### Young's modulus among crystals that contain aluminium

Out of 15 crystals that contain aluminium, we want the one with a Young's modulus of 65.8 GPa, within 6.0 GPa. Calculations use MACE-MPA-0 in MACE 0.3.16 and treat one candidate at a time. The table below lists the volume per atom for each candidate, taken from earlier calculations.

<table>
<tr><th>candidate</th><th>volume per atom (Å³)</th></tr>
<tr><td>Al2GaBSb4 (Pmm2)</td><td>26.8</td></tr>
<tr><td>Al2Ru (antifluorite)</td><td>16.9</td></tr>
<tr><td>Ta2Al3Ni (R-3m)</td><td>14.8</td></tr>
<tr><td>Al2In3Sb4P (R3m)</td><td>31.4</td></tr>
<tr><td>AlIn2Sb2P (P3m1)</td><td>30.4</td></tr>
<tr><td>Al4CuAu (Cccm)</td><td>16.3</td></tr>
<tr><td>Al5Ni2 (R-3m)</td><td>14.2</td></tr>
<tr><td>Al2CS (R3m)</td><td>15.6</td></tr>
<tr><td>Al7GaCu4 (R3m)</td><td>16.2</td></tr>
<tr><td>AlCdNO (Pmc2_1)</td><td>13.1</td></tr>
<tr><td>AlGaInN3 (P3m1)</td><td>12.6</td></tr>
<tr><td>AlCdCoRu (P4mm)</td><td>14.6</td></tr>
<tr><td>GaAlSb2 (P3m1)</td><td>29.9</td></tr>
<tr><td>GaAlAs2 (R3m)</td><td>23.5</td></tr>
<tr><td>ZrAl5C6 (C2/m)</td><td>10.6</td></tr>
</table>

Earlier results for crystals that contain aluminium show that those with a larger volume per atom mostly have a lower Young's modulus. We use this to decide which candidate to try next.

1. The first candidate is ZrAl5C6, and its Young's modulus comes out as 136.3 GPa.
2. That is too high, so the next candidate has a larger volume per atom: Al2Ru, with 16.9 Å³. It gives 87.8 GPa.
3. The value exceeds the target. Next is Al2GaBSb4, with a larger volume per atom, namely 26.8 Å³. The calculation gives 62.8 GPa.

This is the crystal that meets the target of 65.8 GPa, so the search is complete.